At which thickness of a film with (001) faces does the mean nearest-neighbour distance of Hf2TiN3 (Immm) equal 2.1779 Å, within 0.0020 Å? The question is answered by CHGNet 0.3.0 calculations in the chgnet package. No settings other than 4.7, 9.4, 14 and 18.7 Å are accessible to calculation.

The initial run is made at 4.7 Å and gives 2.1362 Å. The value from the first run was too low, and that run already used an extreme setting. So the search can only go one way. 9.4 Å comes next and gives 2.1390 Å. The change was in the right direction but insufficient. Continuing to 18.7 Å gives 2.1776 Å. This result lies within the tolerance, and the search ended.